To find out at which biaxial strain in the (10-10) plane the density of SiC (wurtzite) equals 3.186 g/cm³ to within 0.006 g/cm³, a series of PET-OMat-S+D3(BJ) calculations was run in UPET. Only the settings -1, -0.5, 0, +0.5 and +1 % were available for the runs.

Starting at 0 %, the calculation returns 3.240 g/cm³.

Physics gives a clear hint here: stretching a crystal usually lowers its density. With the value too high, the next setting to try was +0.5 %, and it produced 3.212 g/cm³.

According to a straight line through the last two points, the target lies at about +0.96 %. The nearest setting that can be used is +1 %, which gives 3.185 g/cm³.

This value is sufficiently close to the target, and so no further runs were needed.